Locating a crystal with a chosen maximum zone-centre phonon frequency without LO shift among crystals that contain arsenic

Using r2SCAN in the unnamed code, we went through 11 crystals that contain arsenic one candidate at a time, looking for one with a maximum zone-centre phonon frequency without LO shift of 303.57 cm⁻¹, within 20.00 cm⁻¹. We start from the mean atomic mass, known in advance for all candidates:

\begin{tabular}{lrr}
\hline
candidate & structure & mean atomic mass (u) \\
\hline
MgSiAsP & I2\_12\_12\_1 & 39.57 \\
Al2Ga2SbAs3 & Amm2 & 67.49 \\
AlGa2As2P & P3m1 & 57.87 \\
B2AsN & P-4m2 & 27.64 \\
Ga2In2Bi3As & Pmm2 & 133.87 \\
In6AsPN4 & P3m1 & 70.90 \\
In5AsP4 & Imm2 & 77.29 \\
Al3Sb2As & Imm2 & 66.56 \\
In6SbAs2P3 & P31m & 87.79 \\
LiAl3As2Se2 & P-4m2 & 49.46 \\
LuScAs2O8 & I-4m2 & 41.48 \\
\hline
\end{tabular}

Earlier work on crystals that contain arsenic shows that their mean atomic mass and maximum zone-centre phonon frequency without LO shift mostly move in opposite directions: a higher mean atomic mass tends to mean a lower maximum zone-centre phonon frequency without LO shift. This informs our choice. The search starts with LuScAs2O8, which gives 914.62 cm⁻¹. To bring the result down, we pick a crystal with a higher mean atomic mass, namely Ga2In2Bi3As (133.87 u), and obtain 206.98 cm⁻¹. Since the value is too low, the next candidate should have a lower mean atomic mass. We chose In6SbAs2P3, with 87.79 u, and found 309.78 cm⁻¹. This is close enough to 303.57 cm⁻¹ to satisfy the tolerance, and we take this crystal as the result.